**Searching crystals of three elements for a target minimum direct gap**

Using SIESTA with LDA, we calculate the minimum direct gap of 8 crystals of three elements, one at a time, looking for a value of 2.669 eV within 0.080 eV.

Earlier calculations have already provided the formation energy for all the candidates, which are listed here.

```
candidate,structure,formation energy (eV/atom)
Ga5As3P2,Cm,-0.3522
SiGeO4,I4_1md,-2.5989
NaMgF3,cubic perovskite,-3.6079
Mg3PH3,Pm-3m,-0.2257
SiSnC2,R3m,0.4312
CdPb3S4,R-3m,-0.6924
PbSeO3,P2_1/m,-1.0837
ScAgO2,R-3m,-2.6372
```

In earlier results for crystals of three elements, crystals with a higher formation energy have usually had a smaller minimum direct gap. The search makes use of this trend.

The search begins with NaMgF3, for which the result is 6.512 eV. The result is above the target, so we move to a crystal with a higher formation energy. We choose Ga5As3P2 (-0.3522 eV/atom), which gives 0.934 eV. A linear estimate from the last two results suggests a formation energy of about -1.3649 eV/atom. Among those left, PbSeO3 is nearest, with -1.0837 eV/atom. Its result is 2.635 eV. This is the crystal we were looking for, so the search stops here.